Tuning the volume per atom of NiSi2 (fluorite) by biaxial strain in the (001) plane

The question is which biaxial strain in the (001) plane brings the volume per atom of NiSi2 (fluorite) to 12.772 Å³, with a tolerance of 0.020 Å³. It is answered with PET-MAD-S 1.6 calculations in UPET 0.3.1. Results can be obtained for -1, 0, +1 and +2 %, and for no setting in between or beyond.

The first run, at +1 %, gives 13.044 Å³. The value so far is too high. Since stretching a crystal usually gives it more volume, the next setting is -1 %, which gives 12.765 Å³. With this result the target of 12.772 Å³ is met within the tolerance, after two runs in total. The exact target of 12.772 Å³ lies at about -0.95 % when interpolated between the runs.